The task is to determine the biaxial strain in the (10-10) plane that brings the density of AlGa3O6 (R3) to 5.97 g/cm³, allowing a deviation of 0.01 g/cm³. Each run is a PET-OMAD-S calculation in UPET. Consider only -1.6, -0.8, 0, +0.8 and +1.6 %, since runs at any other setting are not possible here.

A first calculation at 0 % gives 5.85 g/cm³.

With the value too low, the next setting is chosen on the side indicated by the fact that stretching a crystal usually lowers its density. This is -0.8 %, and the result is 5.91 g/cm³.

From the last two runs, a linear estimate gives -1.60 %. The run at the nearest setting, -1.6 %, yields 5.97 g/cm³.

The result is within the tolerance of the target value, so no further run is needed. The search took three runs.